At what biaxial strain in the (0001) plane does the volume per atom of Al3In2P5 (R3m) come to 22.215 Å³, within 0.070 Å³? Calculations with PET-MAD-S 1.6 in UPET provide the answer. I could run the calculations only at the following settings: -2, -1, 0, +1 and +2 %.

My first calculation was made at 0 % and gave 22.537 Å³. It is known that stretching a crystal usually gives it more volume. Because the current value was too high, this pointed to −1 % as the next setting, and the run there gave 22.216 Å³. The result meets the target of 22.215 Å³ within the tolerance, which ended the search after two runs.